The task was to find the biaxial strain in the (001) plane at which the strain normal to the plane of GeO2 (rutile) reached -0.323 %, within 0.060 %. This was answered with calculations using PBEsol in VASP. Runs could be carried out only at -1, -0.5, +0.5 and +1 %.

We started at -1 %, which gave 0.642 %.

Because a crystal that is stretched in a plane usually gets thinner across it, a value that was too high pointed towards +0.5 %. The run at +0.5 % gave -0.319 %. This was within the tolerance, and the search ended there.